**Finding a target maximum gap near the Fermi level among silicon-doped crystals**

We search 13 silicon-doped crystals for one whose maximum gap near the Fermi level equals 4.7 eV within 0.1 eV. Each candidate in turn gets a calculation with PBEsol in VASP.

We know the distance to the site's neighbours of each candidate from earlier calculations, and the table shows these values.

```json
[
  {"candidate": "Al2Ga2As3P", "crystal structure": "Pm", "defect": "Si-doped, cell of 32 atoms", "mean distance to neighbours (Å)": 2.364},
  {"candidate": "C", "crystal structure": "diamond", "defect": "Si-doped, cell of 32 atoms", "mean distance to neighbours (Å)": 1.750},
  {"candidate": "NaPN2", "crystal structure": "I-42d", "defect": "Si-doped, cell of 32 atoms", "mean distance to neighbours (Å)": 1.722},
  {"candidate": "B6P", "crystal structure": "R-3m", "defect": "Si-doped, cell of 28 atoms", "mean distance to neighbours (Å)": 1.971},
  {"candidate": "Zn3AlGaO6", "crystal structure": "R3m", "defect": "Si-doped, cell of 44 atoms", "mean distance to neighbours (Å)": 1.737},
  {"candidate": "GeSnO4", "crystal structure": "Cmmm", "defect": "Si-doped, cell of 24 atoms", "mean distance to neighbours (Å)": 1.837},
  {"candidate": "AlGaSbAs", "crystal structure": "R3m", "defect": "Si-doped, cell of 28 atoms", "mean distance to neighbours (Å)": 2.401},
  {"candidate": "ScAl3N4", "crystal structure": "P3m1", "defect": "Si-doped, cell of 32 atoms", "mean distance to neighbours (Å)": 1.800},
  {"candidate": "YGa3N4", "crystal structure": "P3m1", "defect": "Si-doped, cell of 32 atoms", "mean distance to neighbours (Å)": 1.803},
  {"candidate": "AlGa4AsP4", "crystal structure": "R3m", "defect": "Si-doped, cell of 30 atoms", "mean distance to neighbours (Å)": 2.284},
  {"candidate": "AlCuTe2", "crystal structure": "I-42d", "defect": "Si-doped, cell of 32 atoms", "mean distance to neighbours (Å)": 2.683},
  {"candidate": "AlIn2As3", "crystal structure": "I-4m2", "defect": "Si-doped, cell of 30 atoms", "mean distance to neighbours (Å)": 2.505},
  {"candidate": "InAlN2", "crystal structure": "P3m1", "defect": "Si-doped, cell of 36 atoms", "mean distance to neighbours (Å)": 2.387}
]
```

The choice follows a trend from earlier results for silicon-doped crystals: those with a larger distance to the site's neighbours mostly have a smaller maximum gap near the Fermi level. For Si-doped AlIn2As3, the first candidate, the calculated maximum gap near the Fermi level is 0.3 eV. This is too low, so the next candidate has a smaller distance to the site's neighbours: Si-doped NaPN2, with 1.722 Å. It gives 4.7 eV. With this result, the search has found the crystal it needs.